# Search over pressure for a target mean nearest-neighbour distance in ReMoTe4 (P-6m2)

For ReMoTe4 (P-6m2), the goal is a mean nearest-neighbour distance of 2.703 Å within 0.001 Å, and the pressure that gives it is sought through rev-vdW-DF2 calculations in Quantum ESPRESSO 7.5. Runs are possible at 0, 2, 4, 6 and 8 GPa only, so the answer has to be one of these settings.

A first run is made at 0 GPa and gives 2.726 Å. The value so far is too high. Since pressure usually brings the atoms closer together, the next setting is 2 GPa, which gives 2.717 Å. The last two runs, joined by a straight line, point to about 5.1 GPa. The run is made at 6 GPa, the nearest available setting, with a result of 2.703 Å. With this value inside the tolerance, the search stops after three runs.

All runs described above are listed below in the order in which they were made.

```
pressure (GPa),mean nearest-neighbour distance (Å)
0,2.726
2,2.717
6,2.703
```